# Searching crystals of space group Immm for a given mean nearest-neighbour distance

The task is to find, among 13 crystals of space group Immm, one with a mean nearest-neighbour distance of 2.624 Å ± 0.050 Å. The candidates are calculated one after another with PET-OMat-S in UPET 0.3.1. For all candidates the mean atomic mass is known in advance:

\begin{tabular}{lr}
\hline
candidate & mean atomic mass (u) \\
\hline
HfV3O8 & 38.3 \\
Sc3RuC4 & 35.5 \\
Co2NiPd2Si10 & 44.7 \\
Lu2WMoO8 & 63.1 \\
BaY2PdO5 & 55.7 \\
Hf3CN2 & 95.9 \\
TiTa2NbO8 & 52.6 \\
Ba2Mn2BiSb3 & 119.8 \\
ZrWGe2 & 105.1 \\
InBi & 161.9 \\
CdAg2 & 109.4 \\
Pd2Pt4Si2Ge & 124.7 \\
Y2Sc3N5 & 38.3 \\
\hline
\end{tabular}

For crystals of space group Immm, earlier results indicate that a higher mean atomic mass mostly goes with a larger mean nearest-neighbour distance. The search uses this relation.

First, Lu2WMoO8 is calculated, with a mean nearest-neighbour distance of 1.993 Å. This is too low, so a crystal with a higher mean atomic mass is taken next: Ba2Mn2BiSb3, with 119.8 u. It gives 3.071 Å. From a linear estimate, the target corresponds to a mean atomic mass of roughly 96.3 u. We therefore calculate Hf3CN2, whose mean atomic mass of 95.9 u is nearest to this, and obtain 2.276 Å. A straight line through the last two results puts the target at a mean atomic mass of about 106.4 u. Of the remaining candidates, ZrWGe2 comes nearest (105.1 u) and gives 2.646 Å. Since this value is within the tolerance of the target, the crystal is the one sought, found after four runs.